To find the pressure at which the minimum direct gap of BN (zinc blende) comes to 10.59 eV within 0.01 eV, we ran HSE06 calculations in PySCF 2.15.1. We did not relax the structures again. They had been relaxed earlier with PBEsol. Only the settings 0, 4, 8, 12 and 16 GPa were available for the runs.

At 0 GPa, the first calculation gave 10.54 eV. After the first run at the end of the range gave too low a value, the only settings left were on one side of it. We ran 4 GPa next. The result was 10.59 eV. The value was within the tolerance, so we stopped after two runs.